**Determination of the biaxial strain in the (001) plane at which NbWO4 (Cmmm) attains a prescribed mean nearest-neighbour distance**

At which biaxial strain in the (001) plane does the mean nearest-neighbour distance of NbWO4 (Cmmm) come to 1.958 Å, within 0.003 Å? Calculations with PET-MAD-S 1.6, carried out in UPET 0.3.1, are used to answer this. Calculations can be carried out only at the following settings: -2.4, -1.2, 0, +1.2 and +2.4 %.

The first run, at 0 %, gives 1.987 Å. With the value too high, the choice of the next setting follows from physics: stretching a crystal usually moves its atoms apart. The run at -1.2 % gives 1.970 Å. The straight line through the two most recent results meets the target at roughly -2.0 %. At -2.4 %, the nearest setting available, the result is 1.958 Å. The target is thus met within the tolerance, and the search concludes after three runs.